For SiGe (Pm), the share of Ge replaced by C is sought at which the formation energy comes to 0.3078 eV/atom within 0.0050 eV/atom. The runs use PET-OMat-S in UPET. Calculations are available only at the following settings: 0, 33.3, 66.7, 83.3 and 100 %.

The first run, at 66.7 %, gives 0.2954 eV/atom.
Since the value is too low and its trend unknown, a second run is made at 100 %. It yields 0.4143 eV/atom.
Between 66.7 % and 100 % the target is crossed, so 83.3 % is tried next, with a result of 0.3072 eV/atom.
With this value inside the tolerance, the search is complete after three runs.